# Which strain along [001] under uniaxial stress gives HfTiO4 (Pc) the wanted band gap

This search looks for the strain along [001] under uniaxial stress at which the band gap of HfTiO4 (Pc) comes to 3.617 eV, within 0.005 eV, using r2SCAN in VASP. The available runs cover -1.5, -0.75, 0, +0.75 and +1.5 % and no other settings.

We start at 0 % and obtain 3.607 eV.

Too low, and with only one run the right direction is unclear, so we probe -0.75 %, which returns 3.634 eV. Between -0.75 % and 0 % there is no further setting, and the target of 3.617 eV sits between their results. Neither is within the tolerance. The search reports 0 % as the closest, at 3.607 eV, and estimates by a straight line that the target lies near -0.28 %.